At what strain along [010] under uniaxial stress is the minimum direct gap of Si5GeN8 (Pm) equal to 5.568 eV, within 0.020 eV? HSE06@PBE calculations in GPAW give the answer. The crystal structures were relaxed beforehand with r2SCAN. Calculations can be done at -1, 0, +1 and +2 % and at no other setting.

At 0 % the result is 5.827 eV. The value is above the target. With one run the direction is unknown, so a second run follows at -1 %. It gives 5.890 eV. The last step moved away from the target, so the search turns to +2 % on the other side. It gives 5.566 eV. This meets the target of 5.568 eV within the tolerance, and the search ends after three runs. Between the runs, the target of 5.568 eV lies at about +1.98 %.